Searching boron interstitials for a chosen defect formation energy

The search covers 12 boron interstitials. Its aim is a defect formation energy of 4.9 eV, within 0.1 eV. Each step is one calculation with PBE in VASP 6.6.1.

The maximum shift of a host atom of every candidate is known from earlier calculations. It is listed below.

| candidate | crystal structure | defect | max. shift of a host atom (Å) |
|---|---|---|---|
| Al3Pd2 | P-3m1 | B interstitial, cell of 31 atoms | 0.3 |
| NbWMoSi6 | Fmm2 | B interstitial, cell of 28 atoms | 0.3 |
| AlCu | WC type | B interstitial, cell of 37 atoms | 0.4 |
| PdPtSi2 | Pmc2_1 | B interstitial, cell of 33 atoms | 1.0 |
| WMoN2 | P3m1 | B interstitial, cell of 33 atoms | 0.2 |
| Nb2CO | P-6m2 | B interstitial, cell of 37 atoms | 0.1 |
| FePt | P4/mmm | B interstitial, +1.6% biaxial strain in the (001) plane, cell of 33 atoms | 0.1 |
| LiPdPt6 | P4/mmm | B interstitial, cell of 33 atoms | 0.1 |
| W2C | P-31m | B interstitial, cell of 28 atoms | 0.1 |
| VWN2 | P6_3/mmc | B interstitial, cell of 33 atoms | 0.1 |
| MnB2 | P6/mmm | B interstitial, cell of 25 atoms | 0.4 |
| HfTi2N3 | P-3m1 | B interstitial, cell of 25 atoms | 0.5 |

Among boron interstitials, a larger maximum shift of a host atom mostly goes with a higher defect formation energy. This rule comes from earlier results. It is used to pick the next candidate. For the B interstitial in Al3Pd2, the first candidate, the defect formation energy is 2.5 eV. The value is too low. The search moves to a larger maximum shift of a host atom. For the B interstitial in HfTi2N3, with 0.5 Å, the result is 4.9 eV. The candidate the B interstitial in HfTi2N3 meets the target with 4.9 eV. The search took two runs.